The question is which biaxial strain in its plane gives ZrHfTe2Se2 (single layer) a mean nearest-neighbour distance of 2.7861 Å, to within 0.0010 Å. I answered it with PBE calculations in CP2K. Runs are only available at 0, +1.2, +2.4 and +3.6 %.

Starting at 0 %: 2.7585 Å. Stretching a crystal usually moves its atoms apart. With the current value too low, that points to +2.4 %, and the run there gives 2.7769 Å.

A linear estimate from the last two runs points to about +3.6 %, so I ran the nearest setting, +3.6 %: 2.7867 Å. Close enough to 2.7861 Å, so that ends the search after three runs.